## Selecting from crystals that contain carbon by minimum direct gap

The minimum direct gap should be 4.560 eV, within 0.200 eV. Candidates: 10 crystals that contain carbon, calculated in turn with WC in Quantum ESPRESSO. The crystal structures had been relaxed with r2SCAN before these calculations.

Candidates with their known mean atomic mass:

```
candidate          mean atomic mass (u)
LiAlC2O6 (R-3)                     15.4
Cd2HgC3N6 (C2/m)                   45.5
SnCO4 (P321)                       32.5
CsAlC2O6 (R-3)                     28.0
KAlC2O6 (R-3)                      18.6
SiC (zinc blende)                  20.0
Cd2AgCCl (P4/mmm)                  76.0
HgSn2C3N6 (C2/m)                   46.5
CdCN2 (R-3m)                       38.1
RbAlC2O6 (R-3)                     23.2
```

Earlier results for crystals that contain carbon show that those with a higher mean atomic mass mostly have a smaller minimum direct gap. This guides the choice of the next candidate. HgSn2C3N6 is calculated first and gives 1.661 eV. Too low. SiC, whose mean atomic mass is 20.0 u, is lower in mean atomic mass and gives 4.459 eV. This crystal matches the target within the tolerance, which ends the search after two runs.